Determination of the pressure at which Si3Ge (R3m) attains a given change in volume per atom

For Si3Ge (R3m), the change in volume per atom depends on the pressure. The aim is to find the setting that gives -2.007 % within a tolerance of 0.100 %, and LDA calculations in CP2K are used for this. Calculations can be carried out at the following settings only: 1, 2, 3 and 4 GPa.

The first run, at 3 GPa, gives -3.030 %. The value falls short of the target, but one run does not show which way to go. A further run at 4 GPa is made, and -3.940 % is obtained. Drawing a straight line through the two most recent results places the target at about 1.9 GPa. The calculation is carried out at 2 GPa, the setting closest to this, giving -2.074 %. This meets the target: at 2 GPa, the value is -2.074 %.